Here we search for the pressure that gives MgGa2SiO6 (P-6m2) a lattice parameter a of 3.152 Å, to within 0.001 Å. The calculations are done with PBEsol, using VASP 6.6.1. It helps to know from the start that runs are possible only at 0, 1.5, 3 and 4.5 GPa and at no setting in between.

Our first calculation is at 4.5 GPa, and the result is 3.146 Å. Let us use what we know from physics. The current value is too low, and pressure usually shortens the lattice parameters. That points us toward 3 GPa, and the calculation gives 3.152 Å. The result at 3 GPa is 3.152 Å, and this is close enough to 3.152 Å. In total we needed two runs.